**A step-by-step search among crystals that contain niobium for a target Young's modulus**

The target is a Young's modulus of 278.6 GPa, with a tolerance of 10.0 GPa. There are 11 crystals that contain niobium to choose from. We calculate them one at a time, with PET-OMat-S in UPET.

The next table shows one known value per candidate. It is the formation energy, taken from earlier calculations.

| candidate | formation energy (eV/atom) |
|---|---|
| Nb2NiWMo4 (P4/nmm) | 0.08 |
| TaNb2C3 (P-6m2) | -0.17 |
| YHfNbAl (Pmm2) | 0.01 |
| Ta7NbC2N2 (Pm) | -0.74 |
| ZrHfNbNiSi4 (P1) | -0.56 |
| Zr4Nb2C3N3 (P-3m1) | -1.21 |
| Hf2TaNb2C5 (C2/m) | -0.77 |
| Nb3W5 (R32) | 0.10 |
| Nb5WSi4 (P4/mmm) | -0.22 |
| NbSnH4 (R-3m) | 0.15 |
| Nb4C5 (I4/m) | -0.05 |

For crystals that contain niobium, a higher formation energy mostly goes with a lower Young's modulus. Earlier results show this. It helps us pick the next candidate.

1. The search starts at Nb5WSi4. There the Young's modulus is 68.5 GPa.
2. The result is below what we want. We turn to Hf2TaNb2C5, which has a lower formation energy of -0.77 eV/atom. Its calculation gives 439.7 GPa.
3. By a straight line through the last two points, the target lies near -0.53 eV/atom in formation energy. ZrHfNbNiSi4 (-0.56 eV/atom) is nearest and gives 155.0 GPa.
4. A straight line through the last two results puts the target at a formation energy of about -0.65 eV/atom. Of the remaining candidates, Ta7NbC2N2 comes nearest (-0.74 eV/atom), and it gives 274.4 GPa.

That is a match. The crystal meets the target of 278.6 GPa, and the search ends after four runs.